We look for the pressure that brings the volume per atom of CoAuAs (P-62m) to 14.1 Å³, within 0.1 Å³, using PBEsol calculations in VASP 6.6.1. We can compute the crystal only at 0, 2.5, 5 and 7.5 GPa.

Starting at 0 GPa, we get 14.8 Å³. The value so far is too high. Since pressure lowers the volume per atom, the next run moves to 5 GPa, which gives 14.3 Å³. Fitting a straight line to the last two runs, we expect the target at about 7.0 GPa. The run at 7.5 GPa, the nearest setting, returns 14.1 Å³. The value falls inside the tolerance around the target, which ends the search after three runs.